Our question concerns YGaIn2N4 (Pm): which pressure yields a lattice parameter a of 5.48 Å within 0.01 Å? We proceed by running MACE-MPA-0 calculations in MACE. Since calculations could be done at 0, 1.5, 3 and 6 GPa only, the question must be answered among these values.

Starting at 0 GPa, we find 5.59 Å. 3 GPa is the next choice: the value is too high, and pressure usually shortens the lattice parameters. It yields 5.53 Å.

From a straight line through the two latest points, the target should lie at roughly 5.5 GPa. A run at 6 GPa, the nearest setting to this, yields 5.48 Å. This is within the tolerance, so the search ends here.